The search covers 13 crystals that contain bromine and seeks a Young's modulus of 81 GPa, within 1 GPa. The Young's modulus of each candidate is calculated separately with PBE+D3 in CP2K.

Earlier calculations provide the volume per atom for all candidates. These values are collected below.

```
candidate             volume per atom (Å³)
K2IBr (P4/mmm)                        37.1
Cs2IBr (P4/mmm)                       47.3
Bi4PBrO4 (C2/m)                       19.8
Rb2IBr (P4/mmm)                       41.4
LiBr (zinc blende)                    24.2
CuBr (zinc blende)                    22.4
CsRbBr2 (R-3m)                        48.1
CdHgBr4 (P-4m2)                       33.7
Cs3RbBr2Cl2 (I4/mmm)                  47.1
SnPbBr6 (R3)                          34.7
CsRbCaZnBr6 (F-43m)                   33.4
CsRb3Br2Cl2 (I4/mmm)                  43.2
AgBr (rock salt)                      24.1
```

For crystals that contain bromine, earlier results indicate that the volume per atom and the Young's modulus mostly move in opposite directions: a larger volume per atom tends to accompany a smaller value of Young's modulus. The choice of candidates follows this. Starting with LiBr, the Young's modulus is found to be 17 GPa. To raise the value, the next candidate is Bi4PBrO4, with a smaller volume per atom of 19.8 Å³. Its result is 81 GPa. This crystal matches the target 81 GPa, so the search stops here after two runs.